The question was which of 12 crystals that contain hydrogen reaches a band gap of 3.53 eV within 0.20 eV, and we answered it by calculating one candidate at a time with PBE+D3(BJ) in the unnamed plane-wave code.

The table below lists the mean nearest-neighbour distance of each candidate, as known from earlier calculations.

```
candidate          mean nearest-neighbour distance (Å)
MgZnH4O4 (C2/m)                                 1.1974
CuHClF (R3m)                                    1.5502
NaZr2HO5 (Cm)                                   1.8182
LiSiH3O3 (Pna2_1)                               1.3695
MgHgH3F (Amm2)                                  1.8892
NaHO (P4/nmm)                                   1.4285
MgAl2H8 (P-3m1)                                 1.6374
MgH2O2 (P-3m1)                                  1.1951
AsPH8F2 (Cm)                                    1.3050
AsH4F (P6_3mc)                                  1.3354
Sc2H3Br3 (R32)                                  2.2180
TaSbH8 (Pmmm)                                   1.6944
```

In earlier results for crystals that contain hydrogen, the band gap was mostly smaller where the mean nearest-neighbour distance was larger. The search uses this as a guide. We started with AsH4F, which gives 4.91 eV. This is too high, so we turned to a crystal with a larger mean nearest-neighbour distance: CuHClF, whose mean nearest-neighbour distance is 1.5502 Å, gives 1.14 eV. Joining the last two results by a straight line suggests a mean nearest-neighbour distance of roughly 1.4140 Å. The closest remaining candidate is NaHO, at 1.4285 Å, which yields 3.46 eV. The target, 3.53 eV, is thus matched within the tolerance, and the search ends with this crystal after three runs.